Which of these 13 crystals that contain gold has a band gap of 2.06 eV, to within 0.08 eV? To find out, we calculate the band gap for one candidate at a time, using r2SCAN+D3(BJ) in GPAW. The atomic positions and cell shapes come from an earlier relaxation with PBE+D3(BJ).

For each candidate, the mean atomic mass is already available. The table below lists it.

| candidate | mean atomic mass (u) |
|---|---|
| AuSbO2 (P4mm) | 87.7 |
| Au3F8 (P2_1/c) | 67.5 |
| AlAuBr4 (Cmmm) | 90.6 |
| GaAuCl4 (C2/m) | 68.1 |
| AuCl (I4_1/amd) | 116.2 |
| AuBr (I4_1/amd) | 138.4 |
| LiAuI4 (P2_1/c) | 118.6 |
| AuSbSe2 (P4mm) | 119.2 |
| GaAuO2 (P4mm) | 74.7 |
| InAuO2 (P4mm) | 85.9 |
| Au2BrCl (I-4m2) | 127.3 |
| AlAuPCl (R3m) | 72.6 |
| AuSe3 (P4/mmm) | 108.5 |

Earlier results for crystals that contain gold show that those with a higher mean atomic mass mostly have a larger band gap as well. We can use this to guide our choice among the candidates. The first candidate is LiAuI4. Its band gap comes out as 0.62 eV. Too low, so next comes AuBr with a higher mean atomic mass of 138.4 u, giving 2.11 eV. This falls within the tolerance, so the search is complete after two runs, and this crystal is our answer.